We want to find the biaxial strain in the (100) plane at which InCuSe2 (I-42d) has a volume per atom of 24.356 Å³, to within 0.020 Å³. The calculations are done with PBEsol in VASP. Each run must use one of the settings 0, +0.8, +1.6 and +2.4 %. Other settings are not available.

At 0 %, the first calculation gives 24.131 Å³. Known from physics: stretching a crystal usually gives it more volume. With the current value too low, the search moves to +0.8 % and obtains 24.252 Å³. From a linear estimate through the two most recent runs, the target should lie at about +1.49 %. The next run is at +1.6 %, the nearest available setting, and gives 24.366 Å³. Since this value is within the tolerance, we stop here, after three runs.